The biaxial strain in the (110) plane required for the in-plane stress of HfC (rock salt) to reach 2.53 GPa, within a tolerance of 0.50 GPa, is located by a series of PET-OMat-S runs in UPET. The accessible settings were limited to -1, -0.5, +0.5 and +1 %, and no intermediate values were considered.

A value of 4.86 GPa results from the initial calculation at +1 %.
The value obtained so far was too high. Since more stretching needs more tensile stress, the search was moved to -0.5 %, where -2.54 GPa was obtained.
The target is estimated at roughly +0.53 % by a straight line through the last two points. The calculation is performed at the nearest available setting, +0.5 %, giving 2.42 GPa.
This result is within the tolerance, so the search was concluded.